How to find the thickness of a film with (11-20) faces that gives LiGaS2 (P3m1) a wanted mean nearest-neighbour distance

At which thickness of a film with (11-20) faces does the mean nearest-neighbour distance of LiGaS2 (P3m1) reach 2.2040 Å, within 0.0020 Å? We answer this with calculations using PET-MAD-S 1.6 in UPET. Runs are available at 3.8, 7.6, 11.4 and 15.2 Å and at no other settings.

We start at 7.6 Å and get 2.2275 Å. The value is above the target, but a single run does not show the direction. A second run at 11.4 Å gives 2.2336 Å.

Since the value moved away from the target, we switch direction and run at 3.8 Å, which gives 2.2046 Å. That result is close enough to 2.2040 Å, and we can stop.